### Matching a wanted volume per atom within a set of crystals of space group Pa-3

Which of 8 crystals of space group Pa-3 has a volume per atom of 12.7 Å³, within 0.5 Å³? The volume per atom is calculated for one candidate at a time, with MACE-MPA-0+D3(BJ) in MACE.

For each candidate, the known mean atomic mass is shown in the table.

<table>
<tr><th>candidate</th><th>mean atomic mass (u)</th></tr>
<tr><td>CdO2</td><td>48.14</td></tr>
<tr><td>CdSe2</td><td>90.12</td></tr>
<tr><td>CdS2</td><td>58.84</td></tr>
<tr><td>GeN2</td><td>33.55</td></tr>
<tr><td>AlAs</td><td>50.95</td></tr>
<tr><td>ZnSe2</td><td>74.44</td></tr>
<tr><td>GaAs</td><td>72.32</td></tr>
<tr><td>CdTe2</td><td>122.54</td></tr>
</table>

Among crystals of space group Pa-3, a higher mean atomic mass mostly goes with a larger volume per atom. This follows from earlier results and guides the search. We start with CdS2, which gives 21.0 Å³. This is too high, so the next candidate has a lower mean atomic mass: GeN2, with 33.55 u. It gives 8.8 Å³. A straight line through the last two points suggests a mean atomic mass of about 41.63 u. The candidate left that comes nearest is CdO2, with 48.14 u. It gives 12.7 Å³. The result for CdO2 is 12.7 Å³, which meets the target of 12.7 Å³. The search needed three runs.